We have 11 films with (11-20) faces and want one whose surface energy is 1.093 J/m², give or take 0.060 J/m². The surface energy is calculated with MACE-MPA-0 in MACE 0.3.16, one candidate at a time. We already have the mean nearest-neighbour distance for all candidates from earlier work, as follows.

| candidate | crystal structure | film | mean nearest-neighbour distance (Å) |
|---|---|---|---|
| Ag(11-20) | R-3m | 7.2 Å | 2.86 |
| TaNbC2(11-20) | R-3m | 9.5 Å | 2.17 |
| NaLaO2(11-20) | R-3m | 5.5 Å | 2.33 |
| HgSbTe2(11-20) | P-6m2 | 7.7 Å | 2.86 |
| ZnCdSe2(11-20) | R3m | 4.2 Å | 2.46 |
| AlNi(11-20) | R-3m | 6.8 Å | 2.45 |
| Al2NiAg(11-20) | R3m | 4.3 Å | 2.53 |
| Al4GaAs5(11-20) | R3m | 8.1 Å | 2.45 |
| Sb(11-20) | R-3m | 13.1 Å | 2.88 |
| Tl3ICl2(11-20) | P-6m2 | 6.9 Å | 3.02 |
| MgCdSe2(11-20) | R-3m | 5.9 Å | 2.73 |

Earlier results for films with (11-20) faces show that those with a larger mean nearest-neighbour distance mostly have a lower surface energy. We use this to guide the choice.

The first candidate is TaNbC2(11-20), and it gives 2.579 J/m². To bring the value down to the target, we chose a crystal with a larger mean nearest-neighbour distance, namely MgCdSe2(11-20) at 2.73 Å. The result is 0.541 J/m². Going by a linear estimate from the last two results, the target lies at a mean nearest-neighbour distance of about 2.58 Å. The best match left is Al2NiAg(11-20) at 2.53 Å, giving 1.126 J/m². This is the one we were looking for, found after three runs.